So for GeO (P4/nmm), we're looking for the number of layers where the band gap comes out at 2.292 eV, within 0.080 eV. The runs are HSE06@PBE, done in GPAW 26.7.0. One thing to know: the crystal structures came from an earlier relaxation with r2SCAN+rVV10. Runs are possible at 1, 2, 3 and 5 layers. That's the full list.

The first run is at 1 layer, and it gives 3.331 eV. The first run used the extreme setting. Its value came out too high. That leaves one direction. We try 2 layers and get 2.263 eV. This one is within the tolerance. So we are finished. It took two runs.